## Finding the shear strain ε_xz that gives WC (P-6m2) a target shortest interatomic distance

Runs with PBEsol in the unnamed plane-wave code are used to find the shear strain ε_xz at which the shortest interatomic distance of WC (P-6m2) equals 2.154 Å within 0.002 Å. Calculations are available only at the following settings: 0, +0.29, +0.57, +0.86, +1.14, +1.43, +1.71 and +2 %.

We start at +0.29 % and obtain 2.185 Å. The value is above the target, but the direction is not yet known, so we try +0.57 %. This gives 2.180 Å.

Drawing a straight line through the last two results puts the target near +2.03 %. At the nearest setting, +2 %, the result is 2.155 Å. This lies within the tolerance of the target, so the search ends after three runs.